For SiO2 (Pccn), we want the biaxial strain in the (100) plane that gives a minimum direct gap of 5.54 eV within 0.01 eV. Calculations with PBEsol in Quantum ESPRESSO 7.5 settle this. The set of possible settings is limited to -0.8, 0, +0.8 and +1.6 %.

We start at 0 % and obtain 5.59 eV. The value is above the target. Since one run gives no direction, we try +1.6 % next, which gives 5.47 eV.

A straight line through the two latest results hits the target at about +0.67 %. The closest setting is +0.8 %, with a result of 5.54 eV. The run at +0.8 % gives 5.54 eV, which meets the target of 5.54 eV. This took three runs.

The table below lists every run described above, in the order in which it was made.

```json
[
  {"strain (%)": 0, "minimum direct gap (eV)": 5.59},
  {"strain (%)": 1.6, "minimum direct gap (eV)": 5.47},
  {"strain (%)": 0.8, "minimum direct gap (eV)": 5.54}
]
```